**Finding the share of Te replaced by S that gives SnPb4Te5 (C2/m) a chosen formation energy**

The aim is to find the share of Te replaced by S that gives SnPb4Te5 (C2/m) a formation energy of −0.3408 eV/atom, to within 0.0090 eV/atom. Runs with PBEsol in GPAW 26.7.0 settle the question. Runs are available only at the following settings: 0, 20, 60, 80 and 100 %.

Starting at 20 %, the calculation gives −0.3718 eV/atom.
The result falls short of the target. A second run at 80 % is needed to see which way to go, and it gives −0.4810 eV/atom.
From a straight line through the two latest results, the target should be reached at roughly 3 %. At 0 %, the nearest setting available, the result is −0.3470 eV/atom.
That is within the tolerance, so the search ends here.